The lattice parameter a of Au2Bi (cubic Laves) is to be brought to 7.9997 Å, within 0.0020 Å, by choosing the pressure. TPSS calculations in VASP 6.6.1 are used. The possible settings are 0, 0.5, 1 and 1.5 GPa. Values between them were not calculated.

The search starts at 0 GPa. This gives 8.0101 Å. So far the value was too high. The search moved to 1 GPa because pressure usually shortens the lattice parameters. This run gave 7.9875 Å. By a linear estimate, the target lies at about 0.46 GPa. The run is made at 0.5 GPa, the nearest possible setting. It yields 7.9986 Å. The search ends at 0.5 GPa. The value there is 7.9986 Å, which meets the target.

The following table summarizes the runs. Their order is the order in which they were made.

| pressure (GPa) | a (Å) |
|---|---|
| 0 | 8.0101 |
| 1 | 7.9875 |
| 0.5 | 7.9986 |